**Data on Ge2Sb2Te4Se (Cm): strain normal to the plane versus biaxial strain in the (001) plane**

The aim here is to find the biaxial strain in the (001) plane at which the strain normal to the plane of Ge2Sb2Te4Se (Cm) reaches −0.357 % within 0.070 %, using PBEsol calculations in GPAW. Runs are available at -1.6, -0.8, +0.8 and +1.6 % and at no other settings, which means the setting in question can only be one of these.

The first run, at −1.6 %, gives 0.743 %. It is known that a crystal that is stretched in a plane usually gets thinner across it. With the current value too high, this pointed the search toward −0.8 %, and the run there gave 0.361 %. Drawing a straight line through the two most recent points puts the target at roughly +0.70 %, and the run at +0.8 %, the nearest available setting, yields −0.335 %. Since the value is within the tolerance, the search ends at this run, having used three runs in total.